Target Young's modulus in crystals with the half-Heusler structure: candidate search

The question is which of 9 crystals with the half-Heusler structure reaches a Young's modulus of 46.55 GPa within 7.00 GPa. Calculations with PET-OMat-S in UPET address one candidate at a time. The formation energy of each candidate is known from earlier calculations:

| candidate | formation energy (eV/atom) |
|---|---|
| ZrCoP | -0.9986 |
| ScPtSb | -1.1479 |
| MgZnSn | -0.0804 |
| CoPdSi | -0.4051 |
| HfNiGe | -0.7380 |
| HfCoBi | -0.3373 |
| HfNiSi | -0.8073 |
| HfNiPb | -0.3070 |
| HfNiSn | -0.6340 |

The choice relies on earlier results for crystals with the half-Heusler structure: where the formation energy is higher, the Young's modulus is mostly lower.

Candidate 1, HfCoBi: Young's modulus 172.58 GPa. Too high. Next is MgZnSn, with the higher formation energy of -0.0804 eV/atom, giving 37.37 GPa. The value is too low. HfNiPb, with a lower formation energy of -0.3070 eV/atom, comes next and gives 166.75 GPa. No remaining candidate has a formation energy between -0.3070 eV/atom and -0.0804 eV/atom, the range implied by the results so far and by the search rule. The search therefore ends without a match. Closest value: 37.37 GPa, for MgZnSn.